The question is what strain along [001] under uniaxial stress brings the transverse strain of Sb4Te3S3 (C2/m) to −0.759 %, give or take 0.070 %. It is settled by SevenNet-0+D3(BJ) calculations in SevenNet. Calculations are limited to -2.4, -1.2, +1.2 and +2.4 %.

At −1.2 %, the first calculation gives 0.383 %. The value so far is too high. Since a crystal that is stretched in one direction usually shrinks across it, the next setting is +1.2 %, on the side this points to. It gives −0.365 %. On a linear estimate the target lies at about +2.5 %. The nearest setting that can be used is +2.4 %. It gives −0.731 %. That meets the target of −0.759 % within the tolerance, so no further runs are needed.

Summary of every run, earliest first.

```
strain (%),transverse strain (%)
-1.2,0.383
1.2,-0.365
2.4,-0.731
```